Control of volume per atom in Zr6HfCN6 (Cm) by biaxial strain in the (100) plane

At which biaxial strain in the (100) plane does the volume per atom of Zr6HfCN6 (Cm) come to 11.49 Å³, within 0.03 Å³? This question is addressed by LDA calculations performed with VASP. Runs are available exclusively at -1.5, -0.75, 0, +0.75 and +1.5 %, and no intermediate settings were examined.

The first calculation, at 0 %, gives 11.69 Å³. The result to date is too high. It is established that stretching a crystal usually gives it more volume, so the search continues with -1.5 %, for which a value of 11.44 Å³ is obtained. The runs at -1.5 % and 0 % lie on either side of the target, so -0.75 % is tried next and yields 11.57 Å³. The search terminates without success. The settings -1.5 % and -0.75 %, which are neighbours in the available range, bracket 11.49 Å³ without either meeting the tolerance. Of these, -1.5 % comes closest, with 11.44 Å³, and linear interpolation suggests approximately -1.21 %.